We determine, through calculations with PBEsol in VASP 6.6.1, the biaxial strain in the (110) plane at which the volume per atom of Sr2TiNbO6 (P4/mmm) equals 12.44 Å³ within 0.02 Å³. Because the runs could be performed only at -2.4, -1.6, -0.8 and 0 %, the search for the wanted value is restricted to these settings.

A first calculation at −2.4 % gives 12.06 Å³.

The value so far was too low. Because stretching a crystal usually gives it more volume, the next run used −1.6 %, which gave 12.19 Å³.

A linear estimate from the last two runs points to about −0.06 %, so we run at 0 %, the closest available setting, and obtain 12.43 Å³.

That is close enough to the target of 12.44 Å³, and the search is complete after three runs.